# Search over pressure for a target phonon-limited resistivity at 300 K of Ti (fcc)

The aim is to find the pressure at which Ti (fcc) has a phonon-limited resistivity at 300 K of 36.05 μΩ cm, within 0.30 μΩ cm. Each run is an r2SCAN calculation in the unnamed code. No settings other than 0, 4, 8 and 12 GPa can be run.

The search begins at 0 GPa, which gives 39.80 μΩ cm. Because the first run sat at the edge of the range and its value was too high, the search can only move in one direction. 4 GPa is next and yields 36.22 μΩ cm. That meets the target of 36.05 μΩ cm. Search complete.